The volume per atom of Nb2O5 (C2/m) is to be brought to 18.014 Å³, within 0.020 Å³, by adjusting the strain along [001] under uniaxial stress. Each setting is calculated with PBEsol using the unnamed plane-wave code. Calculations are available only at the following settings: 0, +1, +2 and +3 %.

A first calculation at 0 % gives 17.679 Å³. As the result to date is too low, and because stretching a crystal usually gives it more volume, the search moves to +2 %. This gives 17.896 Å³.

A linear estimate based on the last two runs gives about +3.1 %. Taking the nearest available setting, +3 %, the result is 18.003 Å³. This is within the tolerance, and the search ends after three runs.